We want the mean nearest-neighbour distance of WTe2 (single layer) to be 2.7177 Å, within 0.0020 Å. The question is which biaxial strain in its plane gives this. Calculations with Stillinger-Weber in LAMMPS 22 Jul 2025 answer it. The allowed settings are -0.8, 0, +0.8 and +1.6 %. We cannot run a calculation at any other setting.

First, a run at 0 %. This gives 2.7297 Å. We have a value that is too high. It is known that stretching a crystal usually moves its atoms apart. This points to -0.8 % as the next setting. That run gives 2.7169 Å. The result lies within the tolerance. We are done after two runs. The exact target of 2.7177 Å would lie at about -0.750 %, by interpolation between the runs.